At which strain along [100] under uniaxial stress the mean nearest-neighbour distance of Mg2SiGeN4 (Pc) comes to 1.838 Å, within 0.001 Å, is settled here by calculations with LDA in CP2K. Within this work, runs are possible at -2, -1, 0, +1 and +2 % and at no other settings.

At +1 %, the first run yields 1.847 Å. It is known that stretching a crystal usually moves its atoms apart. With the present value too high, the next run therefore uses -1 %, which yields 1.842 Å. According to a linear estimate from the last two runs, the target lies near -2.6 %. The closest available setting, -2 %, gives 1.839 Å. With this value inside the tolerance, the search is complete after three runs.